This section asks which share of Ag replaced by Pt gives Ag (fcc) a distance to the site's neighbours of 2.8554 Å, within 0.0006 Å. Each run is an EAM calculation in LAMMPS 22 Jul 2025. Runs are only possible at the following settings: 0, 3.7, 6.25 and 12.5 %.

The first run, at 3.7 %, gives 2.8586 Å. The result lies above the target. To learn which way to go, we add a run at 0 %, which gives 2.8918 Å. That moved away from the target, so we turn around and try 6.25 %, which yields 2.8558 Å. With the result inside the tolerance around the target of 2.8554 Å, the search is complete.

All runs mentioned above appear in the table below, arranged in the order in which they were performed.

| share replaced (%) | mean distance to neighbours (Å) |
|---|---|
| 3.7 | 2.8586 |
| 0 | 2.8918 |
| 6.25 | 2.8558 |